The question is which of 12 crystals that contain molybdenum has a formation energy of -0.53 eV/atom, within 0.06 eV/atom. To answer it, the formation energy is calculated with PBEsol in VASP, one candidate after the other. The table lists the mean nearest-neighbour distance of each candidate, taken from earlier calculations.

\begin{tabular}{lr}
\hline
candidate & mean nearest-neighbour distance (Å) \\
\hline
Ta2MoN3 (P-6) & 2.0618 \\
Re2MoSeO12 (P4mm) & 1.7891 \\
TaAlW5Mo (R3m) & 2.7026 \\
AlMoN2 (P4/mmm) & 2.0790 \\
Al10CoMo (R-3) & 2.6613 \\
TiNb2MoC2 (Cm) & 2.1341 \\
Ta3WMo3 (R3m) & 2.7254 \\
Li2ZrMoO4 (P-6m2) & 2.0653 \\
NiMo (CsCl type) & 2.5614 \\
Rh9Mo (P-6m2) & 2.6582 \\
TiMoSi (I4\_1md) & 2.4348 \\
AlNi2Mo (Heusler) & 2.5297 \\
\hline
\end{tabular}

Earlier results indicate that, for crystals that contain molybdenum, the formation energy is mostly higher where the mean nearest-neighbour distance is larger. The choice of candidates follows this pattern.

The search begins with Ta2MoN3. Its formation energy is -0.99 eV/atom. This is too low, so a crystal with a larger mean nearest-neighbour distance is tried next: TiMoSi, whose mean nearest-neighbour distance is 2.4348 Å. It gives 0.14 eV/atom. A linear estimate based on the last two results points to a mean nearest-neighbour distance of about 2.2136 Å, and TiNb2MoC2, the nearest remaining candidate at 2.1341 Å, yields -0.52 eV/atom. This is the crystal that was sought, and no further candidates need to be checked.